This search concerns Al2NiRh (P4/mmm) and its Fermi velocity. The target is 5.11 ×10⁵ m/s, with a tolerance of 0.04 ×10⁵ m/s. The setting to vary is the biaxial strain in the (001) plane, and the runs use PBEsol in VASP 6.6.1. The only settings that can be computed are -3.6, -2.4, -1.2 and 0 %.

The first run is at 0 %. It gives 4.84 ×10⁵ m/s.
The first run was made at a setting at one end of the range, and its value was too low, so only settings on one side remain. The next run therefore uses -2.4 %, which gives 5.28 ×10⁵ m/s.
Drawing a straight line through the last two results gives about -1.5 % for the target. The nearest setting available is -1.2 %. It yields 5.08 ×10⁵ m/s.
This is within the tolerance of the target. The search stops here.